Runs with PET-OMat-S in UPET are used to find a crystal with an elastic constant C11 of 91 GPa, within 6 GPa. There are 8 crystals that contain manganese to choose from, and they are calculated one at a time. The table shows the volume per atom for each candidate. These values were obtained in earlier calculations.

```
candidate	structure	volume per atom (Å³)
Mn3Fe5Pt2	R-3m	12.212
MnNiP2	P-3m1	12.570
VMnSbAs	P3m1	18.101
MnGa2PbO6	P-6m2	12.634
MnPtAs	half-Heusler	18.086
MnInNiAu	F-43m	16.057
Cs4MnNi3F12	R-3m	16.889
TiMnPb2O6	P4/mmm	12.246
```

Within crystals that contain manganese, the elastic constant C11 is mostly lower where the volume per atom is larger. This rule from earlier results directs the search. The search starts with Cs4MnNi3F12. The result is 77 GPa. The result is too low. So the search turns to a smaller volume per atom. The choice is MnGa2PbO6, at 12.634 Å³. Its result is 89 GPa. The result matches the target of 91 GPa within the tolerance. The search ends with this crystal.